Finding the biaxial strain in the (0001) plane that gives Ge3N4 (P6_3/m) a chosen band gap

At which biaxial strain in the (0001) plane does the band gap of Ge3N4 (P6_3/m) reach 2.49 eV, within 0.04 eV? Calculations with r2SCAN in VASP answer this. The geometry of each crystal comes from an earlier relaxation with PBEsol, which is a different method from the one used here. We are restricted to the settings -1.2, 0, +1.2 and +2.4 %, since these are the only ones for which calculations can be run.

Starting at +2.4 %, we find 1.91 eV.

A value that is too low at the very edge of the range leaves only one side to search. Of the settings on that side, +1.2 % comes next. It gives 2.23 eV.

The last two runs, joined by a straight line, point to roughly +0.2 %. At 0 %, the nearest available setting, the result is 2.51 eV.

This is close enough to the target, and no further run is needed.